## Search of crystals that contain niobium for a set value of band gap

This section records a search among 15 crystals that contain niobium for one with a band gap of 1.689 eV, with a tolerance of 0.200 eV. Candidates are calculated one after another with HSE06 using VASP. The table below gives the mean nearest-neighbour distance of each candidate, taken from earlier calculations.

```
candidate,structure,mean nearest-neighbour distance (Å)
NbCoGe,half-Heusler,2.4403
NbRuP,half-Heusler,2.5037
BaCaScNbO6,R3,2.1055
Li3NbTe3Se,R3m,2.5440
Rb2KNb3O9,P3m1,2.0513
MgNbVO6,Cm,1.7965
CaNbNO2,P4mm,1.9960
NbRuAs,half-Heusler,2.5535
Sr2NbAlO6,Fm-3m,2.0874
NbRuSb,half-Heusler,2.6500
AgNbO3,P4mm,2.0569
NbPt,CsCl type,2.7898
KNaNb2O6,Pmma,2.1340
NbRuBi,half-Heusler,2.6980
Nb3Pt,Pm-3n,2.6487
```

For crystals that contain niobium, previous results indicate that the mean nearest-neighbour distance and the band gap tend to move in opposite directions, a larger mean nearest-neighbour distance mostly accompanying a smaller band gap. The next candidate is chosen with this in mind.

The first candidate is NbRuP, with a band gap of 0.947 eV. The value is too low. A crystal with a smaller mean nearest-neighbour distance is taken next, NbCoGe (2.4403 Å), and gives 1.670 eV. This crystal matches the target within the tolerance and is the one sought.